The question was at which biaxial strain in its plane the band gap of W3Se2S4 (single layer) would be 1.7 eV, with a tolerance of 0.1 eV. It was answered by runs with HSE06@PBE in GPAW. The crystal structures had been relaxed beforehand with r2SCAN. At no setting other than -1.2, 0, +1.2 and +2.4 % was a run possible.

The search began at 0 %, where the calculation gave 2.3 eV. With the result too high and no direction yet known, the next run was placed at +2.4 %. It gave 1.7 eV. This lay within the tolerance, and no further settings were tried.